The task: find the biaxial strain in its plane at which Bi2S3 (single layer) has a band gap of 1.58 eV, to within 0.02 eV. Each run is an HSE06@PBE calculation in GPAW. The structures themselves were relaxed with PBEsol, not with the method used for the values. The choice is limited to 0, +1.2, +2.4 and +3.6 %, the only settings at which runs can be made.

We start at 0 % and get 1.70 eV.

The first result, taken at an end of the range, was too high. That leaves settings on one side only, so we go on with +2.4 %, which yields 1.48 eV.

From the last two runs, a linear estimate puts the target at about +1.3 %. At +1.2 %, the nearest available setting, the result is 1.59 eV.

That is close enough to the target of 1.58 eV, and we are done after three runs.